Among 10 crystals of space group Pn-3m, one with a band gap within 0.10 eV of 1.69 eV is sought. Calculations are performed with PBE in FLEUR MaX-R8.1 for a single candidate at a time. The geometries were taken from an earlier relaxation with PBEsol.

The following table gives the known mean atomic mass for every candidate.

```
candidate  mean atomic mass (u)
Mg3P2                     26.97
Na3LiO2                   17.98
Cd3Sb2                   116.15
Zn3As2                    69.20
NaLi3O2                   12.63
Sn3Sb2                   119.93
Zn3Sb2                    87.93
Cu2Se                     68.69
Ag2Se                     98.24
Hg3Sb2                   169.06
```

Earlier results for crystals of space group Pn-3m show that those with a higher mean atomic mass mostly have a smaller band gap. This guides the choice of candidates.

The first candidate is Cd3Sb2, with a calculated band gap of 0.00 eV. The value is below the target. A lower mean atomic mass is therefore sought, and Cu2Se (68.69 u) is calculated next, giving 1.71 eV. Accordingly, this is the crystal sought, and the search is concluded.